Identifying a crystal with a given mean nearest-neighbour distance among crystals that contain osmium

The target is a mean nearest-neighbour distance of 2.49 Å ± 0.02 Å. Among 12 crystals that contain osmium, candidates are calculated one by one using PET-OMAD-S (UPET).

Prior values of mean atomic mass for every candidate are given in the table below.

| candidate | structure | mean atomic mass (u) |
|---|---|---|
| LuOs2Si2 | I4/mmm | 122.32 |
| Al2RuOs | P4/mmm | 86.32 |
| OsSi | CsCl type | 109.16 |
| LaOs4As12 | Im-3 | 105.82 |
| OsS2 | Pa-3 | 84.78 |
| Os7Re | P-6m2 | 189.73 |
| Ga3Os | P4_2/mnm | 99.85 |
| CsOs2O6 | Fd-3m | 67.71 |
| OsSb2 | Pnnm | 144.58 |
| OsP2 | Pnnm | 84.06 |
| NaOs2O6 | Fd-3m | 55.49 |
| MgVOs2C4 | P4mm | 62.97 |

Earlier results for crystals that contain osmium show that a higher mean atomic mass mostly accompanies a larger mean nearest-neighbour distance. This trend guides the choice of candidates.

The search starts with MgVOs2C4: 1.72 Å. The value falls short of the target. OsSb2, whose mean atomic mass is higher at 144.58 u, is calculated next. It gives 2.62 Å. A linear estimate in mean atomic mass gives about 132.79 u. The best match left is LuOs2Si2 (122.32 u), with 2.53 Å. The last two points, taken as linear, give a mean atomic mass of about 112.43 u for the target. The nearest remaining candidate, OsSi with 109.16 u, gives 2.54 Å. For OsSi, the deviation from the target increased against expectation. Mean atomic mass alone does not determine the outcome. Since the result is too high, the next candidate has a lower mean atomic mass. Ga3Os, with 99.85 u, gives 2.45 Å. A straight line through the last two results places the target at a mean atomic mass of about 103.99 u. The closest remaining candidate is LaOs4As12 (105.82 u), which gives 2.50 Å. The crystal therefore matches the target of 2.49 Å within tolerance, after six runs.